For K4Br3Cl (Im-3m), the question is which share of Br replaced by I gives a band gap of 3.516 eV within 0.020 eV. Each run is a PBEsol calculation in the unnamed code. The entries for this crystal cover 0, 33.3, 66.7 and 100 % and no other settings.

A first calculation at 0 % yields 4.149 eV. Because the first run, at the end of the range, gave too high a value, all remaining candidates lie on one side. The next is 66.7 %, with a result of 3.552 eV.

The change was in the right direction but too small. A run further on, at 100 %, gives 3.503 eV. The result meets the target of 3.516 eV within the tolerance. The search is complete. The runs, interpolated, place exactly 3.516 eV near 91.2 %.